At which strain along [001] under uniaxial stress does MgZn2O3 (I4/mmm) reach a band gap of 1.54 eV, within 0.01 eV? We settle this with PBEsol calculations done in VASP. We can run the calculation at -2.25, -1.5, -0.75 and 0 %, but not at settings between these values.

A first run at 0 % yields 1.49 eV. The first run already used the setting at the end of the range, and its value came out too low. Only settings on one side remain, so the next run used -1.5 %, which gave 1.56 eV.

The last two runs define a straight line that crosses the target at about -1.07 %. At -0.75 %, the closest setting we can use, the result is 1.54 eV. The value is within the tolerance, and we stopped the search at this point, after three runs in total.